We want to find the biaxial strain in the (11-20) plane at which the volume per atom of ScFeBi2O6 (R3) reaches 12.93 Å³, within 0.02 Å³. To answer this, we run PBEsol calculations in VASP. Calculations can be run only at the settings 0, +1, +2 and +3 %.

We start with +2 % and obtain 13.24 Å³. We know that stretching a crystal usually gives it more volume. With the current value too high, this points to +1 % as the next setting, and the run there gives 13.09 Å³.

If we draw a straight line through the last two results, it meets the target near -0.1 %. We therefore run at 0 %, the closest available setting, and obtain 12.94 Å³. The result is within the tolerance of the target value, so no further runs are needed. In total the search took three runs.